## Locating a prescribed minimum direct gap within crystals of space group P2_1/m that contain oxygen

The task is to find a crystal with a minimum direct gap of 6.8 eV, within 0.1 eV, among 10 crystals of space group P2_1/m that contain oxygen. Each candidate is calculated separately with PBE0@PBE in GPAW 26.7.0. Before these calculations, the structures were relaxed with PBEsol.

The candidates and their known mean atomic masses appear in the table.

| candidate | mean atomic mass (u) |
|---|---|
| BaSeO3 | 52.9 |
| TaNbO5 | 50.6 |
| LaYO3 | 55.2 |
| Rb2AgPO4 | 46.7 |
| LaLuO3 | 72.4 |
| MgSnO2 | 43.8 |
| NaHO | 13.3 |
| ZrHfO4 | 55.6 |
| Y2O3 | 45.2 |
| RbSO2F | 33.7 |

Among crystals of space group P2_1/m that contain oxygen, a higher mean atomic mass has mostly gone with a larger minimum direct gap in earlier results. The search uses this to choose among the candidates.

We begin with Y2O3, which gives 5.3 eV.

This is too low, so a crystal with a higher mean atomic mass comes next. It is ZrHfO4, with a mean atomic mass of 55.6 u, and it gives 7.1 eV.

The last two results define a straight line. It reaches the target at a mean atomic mass of roughly 53.9 u, so BaSeO3, at 52.9 u, is next. Its value is 6.0 eV.

The result falls short of the target. We therefore turn to LaYO3, whose mean atomic mass of 55.2 u is higher. Its value is 6.7 eV.

The target is reached with LaYO3, which gives 6.7 eV.